Task: find the strain along [100] under uniaxial stress that brings the mean nearest-neighbour distance of Sn2OF2 (P4_2/nmc) to 2.2266 Å. The result may deviate by 0.0007 Å. We compute with r2SCAN in VASP. Only the following settings can be computed: 0, +1, +2 and +3 %.

The first run is at 0 %. It gives 2.2281 Å. An extreme setting was tried first. The value there is too high. Only one direction is left open. Setting +2 % is run next. It yields 2.2173 Å.

The results at 0 % and +2 % bracket the target. We try +1 %, which lies in between. The value is 2.2248 Å. Setting 0 % and setting +1 % sit next to each other. Their results enclose 2.2266 Å. Neither is within the tolerance. We report 0 %, which gives 2.2281 Å. The target would be reached at about +0.5 % by linear interpolation.

All runs from the steps above are collected below in the order in which they were made.

| strain (%) | mean nearest-neighbour distance (Å) |
|---|---|
| 0 | 2.2281 |
| 2 | 2.2173 |
| 1 | 2.2248 |